Using MACE-MPA-0 in MACE 0.3.16, we search for the thickness of a film with (10-10) faces at which the mean nearest-neighbour distance of AlGaCu2O4 (P-3m1) lies within 0.0009 Å of 1.8803 Å. The setting cannot be varied freely here, because results can be obtained at 5, 7.6, 10.1 and 12.6 Å and at no other values.

At 12.6 Å, the starting point, the result is 1.8863 Å. With the first setting taken from one end of the range, the value it gives is too high, and so the search can only continue in one direction. Moving on to 10.1 Å, we obtain 1.8824 Å.

That moved towards the target without reaching it, so the next run goes on to 5 Å and yields 1.8673 Å. The results at 5 Å and 10.1 Å bracket the target, so we choose 7.6 Å between them. This gives 1.8801 Å. That is close enough to 1.8803 Å to meet the tolerance, and the search is therefore finished.